## A crystal with a chosen density, picked from crystals of the WC type

Question: which of 15 crystals of the WC type has a density of 5.66 g/cm³, within 0.30 g/cm³? The density is calculated with LAK in VASP, one candidate at a time. The table lists the mean atomic mass of all candidates, known beforehand.

```
candidate  mean atomic mass (u)
VAl                          39
ScN                          29
HfSe                        129
HfAl                        103
BeAl                         18
NbAl                         60
TaN                          97
MoC                          54
HfGa                        124
CrN                          33
LiMg                         16
HfS                         105
ZrHf                        135
FeCo                         57
ZrN                          53
```

In earlier data on crystals of the WC type, candidates whose mean atomic mass is higher mostly also have a density that is higher. The next pick relies on this.

Run 1 is LiMg. Its density comes out as 1.23 g/cm³.

The result is below the target. NbAl has a higher mean atomic mass (60 u) and is tried next. It gives 5.62 g/cm³.

That matches 5.66 g/cm³. Search done after two runs.